To see where the mean nearest-neighbour distance of Ta8Pd (I4/mmm) comes to 2.75 Å within 0.01 Å, I varied the thickness of a film with (100) faces and calculated each case with EAM in LAMMPS. The settings available to me are 4.8, 9.6, 14.4 and 19.3 Å, and nothing in between.

I began with 9.6 Å, which gave 2.78 Å.

Since the value was too high and one run says nothing about the direction, I checked 4.8 Å too and found 2.75 Å.

This is close enough to 2.75 Å, and the search ended with that run.